For CuPt (R-3m), the strain along [0001] under uniaxial stress is varied until the minimum optical phonon frequency is 110.6 cm⁻¹ within 1.0 cm⁻¹. All runs use PBEsol in Quantum ESPRESSO 7.5. No settings other than 0, +1.5, +3 and +4.5 % are available for runs.

The search starts at 0 %, with a result of 117.3 cm⁻¹. Because the first run, at the end of the range, already came out too high, the search moves to the remaining side and continues with +3 %: 103.2 cm⁻¹.

The last two runs, joined by a straight line, put the target at about +1.4 %. The run at +1.5 %, nearest available, gives 110.1 cm⁻¹. The result is within the tolerance, and the search stops.